**Finding a target formation energy among crystals that contain lead**

Among 15 crystals that contain lead, we look for a formation energy of −2.307 eV/atom, to within 0.100 eV/atom, running rVV10 in the unnamed plane-wave code for one candidate after another. Known values of mean atomic mass for the candidates are as follows.

```
candidate   structure  mean atomic mass (u)
GePb3O4            Cm                    95
Pb3SO6           Cmcm                    75
AlPbTe3         P-31m                   123
PbBr2            R-3m                   122
LaNbPb2O6        Pmm2                    74
Sr3PbO4          I4mm                    67
Pb2TeO          P-4m2                   139
PbAs2Te2O2       R-3m                    92
PbI2             R-3m                   154
CdGePb2O4        I4mm                    83
PbP              C2/m                   119
ZnPbS2           P3m1                    84
GePbTeC           R3m                   105
Ge2Pb3           R-3m                   153
GePb6C5          P3m1                   115
```

Earlier results for crystals that contain lead show that those with a higher mean atomic mass mostly have a higher formation energy. This guides the choice.

Starting with Ge2Pb3 gives 0.198 eV/atom.

That is too high, so a crystal with a lower mean atomic mass is next: ZnPbS2, whose mean atomic mass is 84 u. It gives −0.625 eV/atom.

Above target, so the search moves to a lower mean atomic mass: Sr3PbO4 at 67 u gives −2.339 eV/atom.

That matches the target of −2.307 eV/atom, so this is the crystal the search was looking for. Total: three runs.